At what biaxial strain in the (001) plane does the minimum direct gap of BiSb3Te5Se (R3m) come to 0.387 eV, within 0.008 eV? To find out, calculations were run with r2SCAN+rVV10 in VASP 6.6.1. All structures had first been relaxed using r2SCAN+D3(BJ), and these calculations start from the relaxed geometries. Calculations are available only at the settings -3, -2, -1 and 0 %.

Starting at 0 %, the calculation produces 0.286 eV. The result of the first run, made at an end of the range, is too low. Only settings on one side are left, and -2 % comes next, giving 0.390 eV. That result is within the tolerance, and the search is complete after two runs. Between the runs, an interpolated estimate gives about -1.94 % as the setting for exactly 0.387 eV.